The goal is to find, among 11 sheets that contain antimony, a crystal whose ionisation energy is 5.330 eV to within 0.050 eV. The ionisation energy was computed with HSE06@PBE in GPAW 26.7.0, candidate by candidate. The atomic positions and cells were relaxed with PBE first, and the calculations here were run on those structures.

From earlier calculations we already know the band gap of every candidate:

| candidate | band gap (eV) |
|---|---|
| BiSb3Se6 | 1.05 |
| GaGeSbSe4 | 0.60 |
| GeBiSbS4 | 1.54 |
| GaSb3Te4Se2 | 0.91 |
| Bi3SbSe6 | 1.20 |
| Bi5SbTe9 | 1.30 |
| PbSb2Te4 | 1.16 |
| Bi5SbS9 | 1.47 |
| GeBiSbTe3Se | 1.14 |
| Ge2SnSb6Te12 | 1.04 |
| Bi5SbSe9 | 1.26 |

Looking at earlier results for sheets that contain antimony, those with a larger band gap tend to have a higher ionisation energy. I used that to pick candidates.

The first calculation is for GaSb3Te4Se2. It gives 5.112 eV.

Since the result is below the target, I picked a crystal with a larger band gap, Ge2SnSb6Te12 with 1.04 eV, and got 5.087 eV.

Ge2SnSb6Te12 went in the opposite direction to what the band gap suggested, so the band gap is only a rough guide. Since the result is below the target, I picked a crystal with a larger band gap, PbSb2Te4 with 1.16 eV, and got 5.378 eV.

This crystal fits 5.330 eV, which means the search is over after three runs.